## Selecting by substitution energy among rhenium-doped crystals

Among 14 rhenium-doped crystals, I wanted to find one with a substitution energy of -0.89 eV, allowing 0.20 eV. Rather than calculating all of them, I computed the substitution energy with PBEsol in the unnamed plane-wave code for one candidate after another.

The following table summarises the distance to the site's neighbours of each candidate, taken from calculations carried out earlier.

| candidate | crystal structure | defect | mean distance to neighbours (Å) |
|---|---|---|---|
| Ni | fcc | Re-doped, cell of 27 atoms | 2.46 |
| PtSi | Pnma | Re-doped, cell of 32 atoms | 2.64 |
| Fe2MoB4 | Immm | Re-doped, cell of 35 atoms | 2.37 |
| Ta | bcc | Re-doped, cell of 32 atoms | 2.78 |
| MoN | P6_3mc | Re-doped, cell of 32 atoms | 2.15 |
| FeNi3 | Cu3Au type | Re-doped, cell of 32 atoms | 2.50 |
| W2B | I4/mcm | Re-doped, cell of 24 atoms | 2.74 |
| Nb3W | Pmmm | Re-doped, −0.8% biaxial strain in the (100) plane, cell of 32 atoms | 2.76 |
| MoP | WC type | Re-doped, cell of 36 atoms | 2.43 |
| CrSi2 | I4/mmm | Re-doped, cell of 27 atoms | 2.54 |
| BiFeO3 | R3c | Re-doped, cell of 40 atoms | 1.96 |
| TaInO4 | P2/c | Re-doped, cell of 24 atoms | 1.97 |
| ZnTe | zinc blende | Re-doped, cell of 32 atoms | 2.57 |
| Ge | diamond | Re-doped, cell of 32 atoms | 2.39 |

To choose among the candidates, I rely on a trend seen in earlier results for rhenium-doped crystals: where the distance to the site's neighbours is larger, the substitution energy is mostly lower. The first candidate is Re-doped W2B, with a substitution energy of 0.12 eV. As the value is too high, I went on to Re-doped Ta, whose distance to the site's neighbours of 2.78 Å is larger. The calculation gives -0.89 eV. With this, I have found the crystal sought. The search took two runs.